From a set of 11 films that contain bismuth, a crystal with a minimum direct gap of 1.08 eV is sought, with a tolerance of 0.05 eV. The minimum direct gap is computed for one candidate at a time using PBEsol in VASP. The following table gives the mean nearest-neighbour distance of each candidate, taken from previous calculations.

| candidate | crystal structure | film | mean nearest-neighbour distance (Å) |
|---|---|---|---|
| BiSb3Te6(010) | Cm | 8.5 Å | 2.8369 |
| CdSnBiSb(11-20) | R3m | 4.7 Å | 2.7741 |
| Bi2Sb2Te5Se(010) | Cm | 6.4 Å | 2.8576 |
| BiSbSe3(010) | Cc | 7.5 Å | 2.6496 |
| LaBiSe2O(100) | P4/nmm | 4.1 Å | 2.4855 |
| Li3Bi(0001) | P6_3/mmc | 4.2 Å | 2.6621 |
| Lu2BiP(11-20) | R-3m | 4.0 Å | 2.6923 |
| CaMg2Bi2(0001) | P-3m1 | 7.6 Å | 2.9138 |
| NaBiS2(010) | Fdd2 | 5.8 Å | 2.6059 |
| NaBiF6(001) | Fm-3m | 13.0 Å | 2.0445 |
| Bi2O3(001) | P-42_1c | 8.3 Å | 2.1366 |

Earlier results for films that contain bismuth show that those with a larger mean nearest-neighbour distance mostly have a smaller minimum direct gap. This relation is used to guide the choice of candidates.

The search begins with Lu2BiP(11-20). Its minimum direct gap is calculated to be 0.91 eV. The value lies below the target. The search therefore moves to NaBiS2(010), whose mean nearest-neighbour distance of 2.6059 Å is smaller, and obtains 0.99 eV. Fitting a straight line to the last two points gives a mean nearest-neighbour distance of roughly 2.5087 Å for the target. Among the candidates left, LaBiSe2O(100), with 2.4855 Å, is closest. Its result is 1.05 eV. With this result the search is complete after three runs. The crystal matches 1.08 eV within the tolerance.